# Search over biaxial strain in the (001) plane for a target mean nearest-neighbour distance in Co2NiSi6 (I4/mmm)

For Co2NiSi6 (I4/mmm), we look for the biaxial strain in the (001) plane that gives a mean nearest-neighbour distance of 2.325 Å within 0.002 Å, using PBE calculations in SIESTA. We restrict the calculations to the settings -2.4, -1.2, 0, +1.2 and +2.4 %, since the setup admits no others.

Starting at 0 %, we find 2.322 Å. The current value is too low. Since stretching a crystal usually moves its atoms apart, the search moves to +2.4 %, which gives 2.341 Å.

Since the results at 0 % and +2.4 % bracket the target, we choose +1.2 %, which lies in between, and obtain 2.331 Å. Between the adjacent settings 0 % and +1.2 % the result passes the target of 2.325 Å, but neither value is close enough. The best available is 0 %, which gives 2.322 Å. A linear estimate puts the target at about +0.4 %.